### Crystals that contain sulfur: a search by minimum direct gap

Goal: a minimum direct gap of 1.74 eV, within 0.08 eV. Candidates: 15 crystals that contain sulfur. Method: HSE06@PBE in GPAW 26.7.0, one candidate per run. The structures come from an earlier relaxation with PBEsol.

Known values of the mean atomic mass for all candidates:

| candidate | structure | mean atomic mass (u) |
|---|---|---|
| CdZnS2 | P-6m2 | 60.5 |
| Zn2Cd3S5 | Cm | 62.8 |
| Au3SbS3 | R3c | 115.5 |
| ZnCd3Se2S2 | P3m1 | 78.1 |
| NaCSN | Pbcm | 20.3 |
| Zn4S3O | Cm | 46.7 |
| Mg3CdS4 | Amm2 | 39.2 |
| Mg3Cd5SeS7 | P3m1 | 58.6 |
| Mg2Ag2CS | P4mm | 51.4 |
| Na2Li2SO | R3m | 18.0 |
| SiGeS2O2 | C2 | 32.8 |
| Y2AsPS8 | I-4m2 | 45.0 |
| ZrP2S6 | Fdd2 | 38.4 |
| MgCd3S4 | P2_1/m | 61.2 |
| BaS2 | C2/c | 67.2 |

For crystals that contain sulfur, those with a higher mean atomic mass mostly have a smaller minimum direct gap. This guides the choice. Au3SbS3 is calculated first. Its minimum direct gap is 1.64 eV. This is too low, so we need a lower mean atomic mass. ZnCd3Se2S2 has 78.1 u. Its result is 1.71 eV. This crystal fits. The search stops here.